## The thickness of a film with (11-20) faces required for a given work function of GeSiC2 (R3m)

This entry determines the thickness of a film with (11-20) faces at which GeSiC2 (R3m) attains a work function of 4.637 eV, within a tolerance of 0.005 eV. The calculations use PBE and were run in GPAW. Only the settings 4.8, 6.4, 7.9 and 9.5 Å are accessible to calculation.

The first run, at 4.8 Å, gives 4.943 eV. A value that is too high at the extreme setting used first confines the search to one side. Accordingly, the next run is made at 6.4 Å and gives 4.718 eV.

The direction was right, the distance too small. A run at 7.9 Å, beyond the last setting, gives 4.649 eV. Proceeding further in the same direction, the next run is made at 9.5 Å. It gives 4.637 eV. This value lies within the tolerance, so no further runs are needed.